## Locating the share of Ni replaced by Pt at which NiSi (Pnma) reaches the wanted longitudinal speed of sound

Task for NiSi (Pnma): tune the share of Ni replaced by Pt until the longitudinal speed of sound hits 5.8 km/s, within 0.1 km/s. All runs use r2SCAN in the unnamed plane-wave code. The setup allows runs at 0, 25, 50, 75 and 100 % and at no other settings.

At 100 % the calculation returns 4.9 km/s. At the extreme setting tried first, the value is too low, so only one direction is open. The next run takes 75 % and returns 5.2 km/s. A straight line through the last two runs reaches the target at about 25 %. The nearest available setting is 25 %, and it gives 6.2 km/s. From the last two runs a straight line gives roughly 45 %. We take 50 % as the nearest setting. Result: 5.6 km/s. The target of 5.8 km/s lies between the results for 25 % and 50 %, which are neighbouring settings, but neither result falls within the tolerance. The closest is 50 %, with 5.6 km/s. A straight line between the two results reaches the target at about 42 %. The search ends without a match.